The aim is the strain along [001] under uniaxial stress at which HfVO4 (Cmmm) has a volume per atom of 11.56 Å³, within 0.01 Å³. Runs with PET-OMat-S in UPET 0.3.1 are used to find it. Runs are available only at 0, +0.75, +1.5 and +2.25 %.

The run at 0 % comes first and gives 11.54 Å³.

So far the value was too low. The next setting, +0.75 %, lies on the side indicated by the fact that stretching a crystal usually gives it more volume. Its result was 11.56 Å³. The target of 11.56 Å³ is met within the tolerance, and the search is complete.